## Finding the biaxial strain in the (0001) plane that gives Al5BN6 (R3) a chosen volume per atom

This search looks for the biaxial strain in the (0001) plane at which the volume per atom of Al5BN6 (R3) equals 9.67 Å³, to within 0.01 Å³. All runs are done with PBEsol in VASP. A run can be set up at -0.5, 0, +0.5 and +1 %, but not at any other setting.

Starting at 0 %, the calculation gives 9.61 Å³. So far the result is too low. It is known that stretching a crystal usually gives it more volume. This points to +0.5 % as the next setting, which gives 9.67 Å³. That lies within the tolerance around the target of 9.67 Å³. The search stops here.